### Which of the crystals that contain arsenic comes closest to the wanted elastic constant C33

This page tracks a search through 12 crystals that contain arsenic for an elastic constant C33 of 257 GPa within 7 GPa, with each candidate calculated separately in VASP at the PBEsol level. We start from the volume per atom of each candidate, which earlier calculations provide, as shown in the following table.

| candidate | structure | volume per atom (Å³) |
|---|---|---|
| In5Sb2As3 | I-4m2 | 30.7 |
| GaIn2As2N | P3m1 | 21.8 |
| TaAs | WC type | 17.1 |
| WAs2 | I4/mcm | 16.5 |
| Ga3As2P | P3m1 | 21.8 |
| BaAuAs | P-6m2 | 26.6 |
| AlIn5As3N3 | P3m1 | 20.4 |
| ZnPbAsP | P3m1 | 24.7 |
| BaRu2As2 | I4/mmm | 20.7 |
| AlGa2As2N | P3m1 | 18.3 |
| In5As2P3 | I-4m2 | 26.5 |
| CsCd4AsN2 | P4/mmm | 22.0 |

Among crystals that contain arsenic, a larger volume per atom has mostly gone together with a lower elastic constant C33 in earlier results. We use this to choose the next candidate. For ZnPbAsP, the first candidate, the calculation yields 113 GPa. Below target. The next choice is AlGa2As2N, with a smaller volume per atom of 18.3 Å³. Its result is 193 GPa. Because the result is too low, we choose WAs2 next, whose volume per atom of 16.5 Å³ is smaller. Its value is 256 GPa. This crystal therefore fulfils the search, which ends after three runs.